The band gap of H2O (I4_1/amd) is to be brought to 8.642 eV, within 0.005 eV, by choosing the biaxial strain in the (001) plane. G0W0@PBE calculations in VASP are used. The crystal structures had been relaxed with PBE+D3(BJ) before these calculations. Runs can be made at -1, -0.5, 0, +0.5 and +1 % only.

The search starts at 0 %. This gives 8.614 eV. The value is below the target. The direction is not yet known, so a second run follows at −1 %. The result is 8.662 eV.

By a linear estimate, the target lies at about −0.58 %. The run is made at −0.5 %, the nearest possible setting. It yields 8.639 eV. This is close enough to the target. The search took three runs in all.